At which thickness of a film with (001) faces does the surface energy of HfPdSi (Pnma) reach 2.347 J/m², within 0.010 J/m²? We answer this with r2SCAN calculations in VASP. The choice is limited to 3.8, 7.5, 11.3 and 15 Å, the only settings at which runs can be made.

A first run at 7.5 Å gives 2.517 J/m². The value is too high. With only one run we cannot yet tell which direction lowers it, so a second run follows at 15 Å: 2.544 J/m². Since the result got worse, the next run goes the other way, to 3.8 Å, which gives 2.345 J/m². The result is within the tolerance, so no more runs are needed. The search took three runs.